Which of 8 crystals that contain tin has a band gap of 2.03 eV, within 0.09 eV? The band gap is calculated for one candidate at a time with PBE in GPAW 26.7.0. All structures are those obtained by prior relaxation with PBEsol. Each candidate's mean atomic mass, known in advance, is given below.

\begin{tabular}{lr}
\hline
candidate & mean atomic mass (u) \\
\hline
Si8GeSn3 (Cm) & 54.5 \\
ZrTi2SnO8 (P-4m2) & 36.1 \\
Li2MoSnO6 (R3) & 32.5 \\
Si3GeSn2Sb8 (Pm) & 97.7 \\
In2SiSnO7 (Cm) & 44.4 \\
Ru2Sn3 (P-4c2) & 111.7 \\
Si2SnC (P31m) & 46.7 \\
NiAuPdSn (P3m1) & 120.2 \\
\hline
\end{tabular}

Candidates are selected according to a trend among crystals that contain tin: earlier results show that a higher mean atomic mass mostly goes with a smaller band gap. Starting with Li2MoSnO6, the result is 2.20 eV. Too high, so the search turns to a higher mean atomic mass, choosing ZrTi2SnO8 (36.1 u), which gives 2.55 eV. With ZrTi2SnO8 the result moved away from the target, so mean atomic mass is an imperfect guide. To lower the result, Si8GeSn3, with a higher mean atomic mass of 54.5 u, is calculated next: 0.00 eV. A straight line through the last two results puts the target at a mean atomic mass of about 39.9 u. Of those left, In2SiSnO7 comes nearest (44.4 u) and gives 1.97 eV. This meets the target of 2.03 eV within the tolerance, so the crystal is the one looked for.